Among 13 crystals that contain nitrogen, we looked for an elastic constant C11 of 390 GPa, within 20 GPa. The elastic constant C11 was computed with PBEsol in GPAW 26.7.0 for one candidate at a time.

We list below the volume per atom of each candidate. The values come from earlier calculations.

| candidate | structure | volume per atom (Å³) |
|---|---|---|
| HfN | rock salt | 11.443 |
| YN | rock salt | 14.245 |
| YSc2InN4 | I4/mmm | 12.339 |
| MgSiN2 | I-42d | 10.669 |
| Ca3AsN | Pm-3m | 20.939 |
| BaTaNO2 | P4/mmm | 13.719 |
| TiN | rock salt | 9.330 |
| Sn3N4 | I-43d | 14.563 |
| TiNbCN | P4/mmm | 10.183 |
| ZnGeN2 | R3m | 11.549 |
| ZrNbCN | P4/mmm | 11.379 |
| HfNbCN | P4/mmm | 11.246 |
| Cr2FeRuN | P4/mmm | 10.466 |

The choice of candidates followed a trend from earlier results for crystals that contain nitrogen. In these, the elastic constant C11 mostly falls as the volume per atom rises. For HfNbCN, the first candidate, the elastic constant C11 is 515 GPa. The result exceeds the target. BaTaNO2, with its larger volume per atom of 13.719 Å³, gives 388 GPa. The result lies within the tolerance. This crystal is the one sought for a target of 390 GPa, found after two runs.